## Searching crystals of space group P-4m2 for a target minimum optical phonon frequency

Which of 12 crystals of space group P-4m2 has a minimum optical phonon frequency of 63 cm⁻¹, to within 4 cm⁻¹? Calculations with PET-OMat-S in UPET, one candidate at a time, answer this.

We already have the bulk moduli of all the candidates from earlier work:

| candidate | bulk modulus (GPa) |
|---|---|
| Mn4GaCo2Si | 185 |
| V3Ga2Fe3N2 | 151 |
| MnAl2RePb2 | 73 |
| Al3Sb2As | 54 |
| MnAl2ReGe2 | 120 |
| CdSnN2 | 117 |
| NbSiC2 | 184 |
| ScInN2 | 126 |
| LiNd2AgSb4 | 56 |
| MnCoNi3Pd3 | 155 |
| Co3Ni3Ru2 | 172 |
| SiGe3 | 64 |

The choice is guided by earlier results for crystals of space group P-4m2, in which candidates with a higher bulk modulus mostly have a higher minimum optical phonon frequency.

A first calculation, for MnCoNi3Pd3, yields a minimum optical phonon frequency of 106 cm⁻¹.

Since the value is too high, a crystal with a lower bulk modulus comes next. That is CdSnN2, at 117 GPa, and it yields 98 cm⁻¹.

This is above the target, so we move to a crystal with a lower bulk modulus, namely MnAl2RePb2 (73 GPa), which gives 61 cm⁻¹.

That matches the target of 63 cm⁻¹, and the search stops after three runs.